The task is to find the strain along [1-100] under uniaxial stress at which the volume per atom of TiSi3O8 (P3m1) reaches 18.825 Å³, within 0.010 Å³, using PBEsol calculations in VASP 6.6.1. Only the settings -1.2, 0, +1.2 and +2.4 % were available for the runs.

A first run is made at 0 % and gives 18.764 Å³.

The value so far is too low. Since stretching a crystal usually gives it more volume, the next setting is +1.2 %, which gives 18.830 Å³.

With this value inside the tolerance, the search stops after two runs.

Between the runs, an interpolation places the setting for exactly 18.825 Å³ near +1.11 %.